### Finding the biaxial strain in the (0001) plane that gives Ru (hcp) a target volume per atom

Using GFN1-xTB in tblite, the biaxial strain in the (0001) plane was adjusted from run to run to bring the volume per atom of Ru (hcp) to 13.841 Å³, within 0.030 Å³. The available settings are limited to -1, 0, +1 and +2 %.

The search begins at 0 %, which yields 14.061 Å³. The value so far is too high. Since stretching a crystal usually gives it more volume, the next run used -1 %, which gave 13.840 Å³. This meets the target within the tolerance, and the search finished after two runs.